### The density of crystals of three elements: a search for a target value

Among 11 crystals of three elements, which one has a density of 6.22 g/cm³, within 0.20 g/cm³? To answer this, we calculate the density with LDA in SIESTA, one candidate after another. The table gives the mean atomic mass of each candidate. These values are known in advance.

| candidate | mean atomic mass (u) |
|---|---|
| Ti3Nb2N5 (I4/mmm) | 39.9 |
| Sb4Se3S3 (P2/m) | 82.0 |
| BaCu3O4 (Cmmm) | 49.0 |
| PbZrO3 (cubic perovskite) | 69.3 |
| SnPbO3 (Amm2) | 74.8 |
| ZnSiAs2 (I-42d) | 60.8 |
| CoRu2Mo (P-6m2) | 89.3 |
| MgZrO3 (R-3) | 32.7 |
| Mg2PtSi (P6_3/mmc) | 67.9 |
| ReWO6 (P4/mmm) | 58.3 |
| Nb3WO8 (Cmmm) | 49.2 |

For crystals of three elements, earlier results indicate that the mean atomic mass and the density tend to rise together. This informs which candidate to try. First, SnPbO3 is calculated. Its density is 9.07 g/cm³. Too high. We move to a lower mean atomic mass and select BaCu3O4, with 49.0 u. There the value is 5.66 g/cm³. A straight line through the last two results puts the target at a mean atomic mass of about 53.2 u. Of the remaining candidates, Nb3WO8 comes nearest, at 49.2 u. It gives 7.23 g/cm³. The search ends here without a match. The results so far, together with the rule that guided the search, place the wanted crystal at a mean atomic mass between 49.0 u and 49.2 u. None of the untried candidates lies in that range. The closest result was that of BaCu3O4, at 5.66 g/cm³.